### Search for the thickness of a film with (001) faces that gives MgTa2O6 (P4_2/mnm) the wanted minimum direct gap

Here the question is at what thickness of a film with (001) faces the minimum direct gap of MgTa2O6 (P4_2/mnm) comes to 2.705 eV within 0.020 eV, and it is answered by PBEsol calculations run in Quantum ESPRESSO 7.5. Only the settings 4.6, 9.2, 13.8 and 18.4 Å were accessible in the calculations.

A value of 2.760 eV is obtained in the first run, at 18.4 Å.

Here the opening run sat at a limit of the range and came out too high. The search therefore turns to the remaining side, where 13.8 Å gives 2.712 eV.

The result meets the target of 2.705 eV within the tolerance, which ends the search.